### Volume per atom of Rh (hcp) as a function of strain along [0001] under uniaxial stress

At which strain along [0001] under uniaxial stress does the volume per atom of Rh (hcp) come to 14.130 Å³, within 0.005 Å³? Runs with PBE in Quantum ESPRESSO were made to find out. Runs were possible only at the following settings: -1, -0.5, 0, +0.5 and +1 %.

At +0.5 %, the first run gave 14.152 Å³. Because stretching a crystal usually gives it more volume and the value so far was too high, the setting -0.5 % was tried next. It gave 14.101 Å³.

A linear estimate from the last two runs put the target at about +0.07 %. The run was made at 0 %, the nearest available, and gave 14.127 Å³. This was close enough to 14.130 Å³, and the search was closed after three runs.